Finding the strain along [001] under uniaxial stress at which the bulk modulus of Mg2Si (antifluorite) is 59.3 GPa, within 0.4 GPa, took several PBEsol calculations in Quantum ESPRESSO, which I describe below. The settings open to us are -3, -1.5, 0, +1.5 and +3 %, and no other values can be run.

The first setting was 0 %, with a result of 56.4 GPa. Since the result was too low and one point alone gives no direction, I added a run at -3 %, which came out at 60.7 GPa. From a linear estimate based on the last two runs, the target should lie near -2.0 %, so I went to the nearest available setting, -1.5 %, and got 58.6 GPa. The search ended without a match. The target of 59.3 GPa lies between the results for the neighbouring settings -3 % and -1.5 %, but neither comes within the tolerance. -1.5 % is the closer one, giving 58.6 GPa. Interpolating linearly between the two, the target would be reached at about -2.0 %.